# Biaxial strain in its plane and the band gap of ZrS2 (single layer)

Calculations with GLLB-SC in GPAW are used to identify the biaxial strain in its plane that brings the band gap of ZrS2 (single layer) to 2.75 eV, within 0.03 eV. The calculations rest on crystal structures obtained beforehand by relaxation with r2SCAN. Results can be obtained at -1.5, -0.75, 0, +0.75 and +1.5 %, and at no other settings.

The search begins at 0 %, where the result is 2.50 eV.
The result lies below the target. Since one run alone does not show which way to go, a further calculation follows at -0.75 %. It yields 2.37 eV.
A linear estimate based on the last two results places the target near +1.44 %. The run is therefore made at +1.5 %, the closest available setting, and yields 2.75 eV.
This result meets the target of 2.75 eV: at +1.5 %, the value is 2.75 eV. The search required three runs in total.